**Matching a wanted minimum direct gap within a set of crystals that contain silicon**

This brief records a search among 10 crystals that contain silicon for a minimum direct gap of 3.6 eV (tolerance 0.2 eV). Each candidate is calculated in turn with VASP at the MVS level. Prior to these calculations, all structures were relaxed using HSE06. For all candidates, the mean atomic mass is available in advance, as follows.

\begin{tabular}{lr}
\hline
candidate & mean atomic mass (u) \\
\hline
Ag2HgSiTe3O (Cm) & 105 \\
MgSiP2 (I-42d) & 29 \\
Ag2HgSiTe3Se (Cm) & 113 \\
SiC (P6\_3mc) & 20 \\
SiC (P3m1) & 20 \\
SiO2 (rutile) & 20 \\
SiO2 (P3\_221) & 20 \\
SiSn (P6\_3mc) & 73 \\
Ag2HgSiTe3S (Cm) & 107 \\
SiGe (P6\_3mc) & 50 \\
\hline
\end{tabular}

The selection is guided by a trend seen in earlier results for crystals that contain silicon: those with a higher mean atomic mass tend to have a smaller minimum direct gap. The first candidate is SiGe, with a minimum direct gap of 1.5 eV. The value lies below the target. Moving to a lower mean atomic mass, the next choice is SiC (P6_3mc) (mean atomic mass: 20 u), with the result 3.7 eV. This is the crystal that was sought, and the search ends here.